### Adjustment of biaxial strain in the (001) plane to reach a chosen volume per atom for HfGeO4 (I4_1/a)

This section determines the biaxial strain in the (001) plane at which the volume per atom of HfGeO4 (I4_1/a) reaches 10.181 Å³, within 0.020 Å³. The answer is obtained from r2SCAN calculations in the unnamed plane-wave code. The available runs are restricted to the settings -1.2, 0, +1.2 and +2.4 %.

Starting at 0 %, the calculation returns 10.329 Å³. It is known that stretching a crystal usually gives it more volume. With the present value too high, the appropriate next setting is -1.2 %, and it gives 10.189 Å³. The result agrees with the target of 10.181 Å³ within the tolerance, so no further run is needed.